For MnFePdPt (Pmmm), we ask which pressure gives a lattice parameter b of 3.73 Å, with a tolerance of 0.01 Å, and answer it with SevenNet-0 runs in SevenNet. Runs can be performed at 0, 2.5, 5 and 10 GPa, but not at any intermediate setting.

We start at 0 GPa, which gives 3.80 Å. So far the value is too high. We know that pressure usually shortens the lattice parameters, so the search continues with 5 GPa and obtains 3.71 Å.

We narrow the range between 0 GPa and 5 GPa with a run at 2.5 GPa, which gives 3.73 Å. The result falls within the tolerance, and no further runs are needed.